The question is which of 9 crystals that contain platinum has a volume per atom of 13.697 Å³. A tolerance of 0.100 Å³ is allowed. Each candidate is calculated one at a time with MACE-MPA-0 in MACE.

The table below lists the known mean atomic mass of each candidate.

| candidate | mean atomic mass (u) |
|---|---|
| ZnCo3PdPt3 (P4mm) | 116.7 |
| MnCo2Ni4Pt (I4/mmm) | 75.3 |
| Co3PtSiS2 (R-3m) | 66.3 |
| MnFe3NiPt (P4mm) | 79.4 |
| Ti3Ta2CuPt4 (P4mm) | 134.9 |
| Mn6PtRuC2 (P4/mmm) | 65.0 |
| FeNi6Pt (P4/mmm) | 75.4 |
| Hf2CoPt3Si4 (C222) | 111.3 |
| Fe2CoNi2Pd2Pt (Pmmm) | 87.0 |

Earlier results for crystals that contain platinum show a pattern. Those with a higher mean atomic mass mostly have a larger volume per atom. This guides the choice.

The first candidate is MnCo2Ni4Pt. Its volume per atom comes out as 11.910 Å³.

Too low. The next candidate needs a higher mean atomic mass. We take ZnCo3PdPt3, at 116.7 u. The result is 13.739 Å³.

The result meets 13.697 Å³. So this crystal is the answer.